## Search for a target Debye temperature among crystals of three elements

This search aims to identify, among 9 crystals of three elements, one whose Debye temperature equals 372.34 K within 8.00 K. The Debye temperature of each candidate is computed individually with MACE-MPA-0 in MACE. The table below lists the volume per atom of each candidate, as obtained in earlier calculations.

| candidate | structure | volume per atom (Å³) |
|---|---|---|
| HfCdO3 | R32 | 13.53 |
| AlCo2Ag | P4/mmm | 13.23 |
| TaNb5N6 | P-6 | 11.50 |
| NbVN | P3m1 | 12.06 |
| ZrHfO4 | I-4m2 | 14.63 |
| LaNi3B2 | P6/mmm | 12.04 |
| Na4Cl3F | Pm-3m | 21.38 |
| In8AgAu | C222 | 25.76 |
| YScN2 | P4/nmm | 13.27 |

Earlier results for crystals of three elements show that those with a larger volume per atom mostly have a lower Debye temperature. This guides the choice of candidates.

1. The first candidate is ZrHfO4, with a calculated Debye temperature of 337.62 K.
2. Because the result lies below the target, the choice falls on a crystal with a smaller volume per atom, namely HfCdO3 (13.53 Å³). The calculated value is 293.11 K.
3. The value for HfCdO3 lies further from the target than before, although the rule of thumb suggested otherwise. Factors other than the volume per atom therefore play a role. The search is continued. To bring the result up, a candidate with a smaller volume per atom is needed. The next calculation is for LaNi3B2, with a volume per atom of 12.04 Å³, and gives 478.89 K.
4. On a linear estimate from the last two results, the target corresponds to a volume per atom of about 12.89 Å³. The nearest remaining candidate is AlCo2Ag, with 13.23 Å³. It gives 371.87 K.

The crystal thus meets the target of 372.34 K, and the search concludes.